# Matching a desired minimum direct gap within crystals that contain selenium

Among 11 crystals that contain selenium, the one with a minimum direct gap of 1.14 eV, within 0.08 eV, was sought. The minimum direct gap was calculated for one candidate at a time with r2SCAN in GPAW 26.7.0.

The following table gives the known mean atomic mass of every candidate.

\begin{tabular}{lrr}
\hline
candidate & structure & mean atomic mass (u) \\
\hline
SnPbSeS & Amm2 & 109 \\
GeSe2 & I-42d & 77 \\
Sb2Se3 & P2\_1/m & 96 \\
AlCuSeS & Pmm2 & 50 \\
Zn5HgSe6 & Pm & 83 \\
KAg3Se2 & C2/m & 87 \\
ZnCdHgSe3 & P3m1 & 103 \\
Mg2AlAgSe4 & I-42m & 62 \\
CdCu2GeSe4 & I-42m & 79 \\
Mg2Hg4Se3S3 & P3m1 & 99 \\
TiPbSe3 & P4mm & 98 \\
\hline
\end{tabular}

For crystals that contain selenium, earlier results indicate that the minimum direct gap is mostly smaller where the mean atomic mass is higher. This was taken into account when the candidates were chosen.

The search was begun with ZnCdHgSe3, for which 0.43 eV was obtained. Too low a result led to the choice of a crystal with a lower mean atomic mass, namely KAg3Se2 (87 u), which yielded 0.37 eV. Against the rule of thumb, KAg3Se2 led away from the target. The mean atomic mass is thus not the sole factor, and further candidates were considered. As the value fell short of the target, GeSe2, whose mean atomic mass is lower at 77 u, was calculated next and gave 2.23 eV. According to a linear estimate, a mean atomic mass of about 83 u is required. The nearest candidate left is Zn5HgSe6, at 83 u, which gave 1.16 eV. Since the result corresponds to the target of 1.14 eV, this crystal was taken as the one sought.